Tuning Zn3AlGaO6 (R3m) to a wanted uniaxial stress by varying the strain along [0001] under uniaxial stress

The question is at which strain along [0001] under uniaxial stress the uniaxial stress of Zn3AlGaO6 (R3m) reaches 7.506 GPa, within 0.700 GPa. I answered it with PBEsol calculations in VASP. Only the following settings are available for the runs: -3, -1.5, +1.5 and +3 %.

The first run, at -1.5 %, gives -3.563 GPa. At this point the result is too low. The physics helps here: more stretching needs more tensile stress. So +3 % is the sensible next step, and it returns 7.127 GPa. That is within the tolerance, so the search stops here.